Task: among 9 crystals that contain zinc, find one with a formation energy of -1.5715 eV/atom (tolerance 0.0400 eV/atom). Method: HSE06, in the unnamed plane-wave code, one candidate per run. The mean atomic mass of each candidate is already known:

\begin{tabular}{lrr}
\hline
candidate & structure & mean atomic mass (u) \\
\hline
ZnAlNO & Pca2\_1 & 31 \\
HgZnTe2 & P3m1 & 130 \\
Cu2ZnSnSe4 & I-4 & 78 \\
ZnCd3Hg2O6 & Cm & 75 \\
MgZn3Se4 & Cc & 67 \\
ZnCdSn2O6 & R3 & 51 \\
Zn3Be3Te4Se2 & P1 & 74 \\
BaZnSi & P6\_3/mmc & 77 \\
ZnCu2GeTe4 & I-4 & 97 \\
\hline
\end{tabular}

In earlier results for crystals that contain zinc, the formation energy is mostly higher where the mean atomic mass is higher. This is used to select among the candidates.

1. The first candidate is BaZnSi. Its formation energy: -0.4178 eV/atom.
2. Too high. Next candidate, lower in mean atomic mass: ZnAlNO (31 u), with -1.5735 eV/atom.

The result matches the target -1.5715 eV/atom, so this is the crystal looked for. The search stops after two runs.